Using GPAW 26.7.0 and revPBE, we search for the thickness of a film with (11-20) faces at which MgZnO2 (P3m1) reaches an electron affinity of 3.46 eV within 0.01 eV. Before these calculations, all structures were relaxed with a different method, PBEsol. Calculations are available only at the following settings: 4.9, 6.5, 8.2 and 9.8 Å.

To start, we try 6.5 Å, which gives 3.36 eV. One run cannot show whether to increase or decrease the setting, and the value is too low. At 8.2 Å we obtain 3.41 eV. Continuing in the same direction to 9.8 Å gives 3.46 eV. This is within the tolerance, so the search ends.